We're looking among 10 crystals of space group Amm2 for one with an effective hole mass of 0.291 mₑ, give or take 0.050 mₑ. Each candidate is calculated with GLLB-SC in GPAW, one after the other. Just so it's clear, the relaxation of the structures was done earlier, with PBEsol.

Each candidate's minimum direct gap is already known from earlier calculations, and the table shows them.

| candidate | minimum direct gap (eV) |
|---|---|
| Si3PbC4 | 1.943 |
| Zn2Cd2Te2SeS | 1.227 |
| CaTiO3 | 4.895 |
| Al3BAs4 | 0.832 |
| Hf3SnO8 | 5.588 |
| Zn3HgSe2S2 | 1.726 |
| Tl2ICl | 2.833 |
| GaIn3P4 | 1.367 |
| PbTiO3 | 3.680 |
| TaPb2BiO6 | 3.308 |

So for crystals of space group Amm2, the earlier results suggest a rule: when the minimum direct gap is larger, the effective hole mass is mostly larger too. We use that to pick candidates.

First we calculate Al3BAs4. The result is 0.222 mₑ. The result is below the target, so we pick a crystal with a larger minimum direct gap, namely Zn2Cd2Te2SeS at 1.227 eV, and get 0.238 mₑ. Fitting a straight line through the last two results gives a minimum direct gap near 2.535 eV. We pick Tl2ICl, at 2.833 eV, the nearest one left, and get 0.365 mₑ. The linear estimate says a minimum direct gap of about 1.897 eV. The best match left is Si3PbC4, with 1.943 eV, and it comes out at 0.398 mₑ. The rule of thumb doesn't hold for Si3PbC4: the result got further from the target, so other things matter besides the minimum direct gap. We're over the target, so the next candidate should have a smaller minimum direct gap. Zn3HgSe2S2 has 1.726 eV, and it comes out at 0.279 mₑ. That is within the tolerance, so this crystal is the one we were looking for, found after five runs.